Calculations with PBE in VASP were used to determine at which thickness of a film with (11-20) faces the mean nearest-neighbour distance of Al2SbP (R3m) comes to 2.4423 Å, within 0.0030 Å. Runs are available at 4.1, 8.3, 12.4 and 16.6 Å and at no other settings, which means the setting in question can only be one of these.

The search begins at 16.6 Å, where the result is 2.4516 Å. With the first run placed at an extreme setting and its result too high, the remaining choices all lay on one side of it. The search therefore continued with 8.3 Å, and the result there was 2.4413 Å. This satisfies the tolerance, and the search is complete.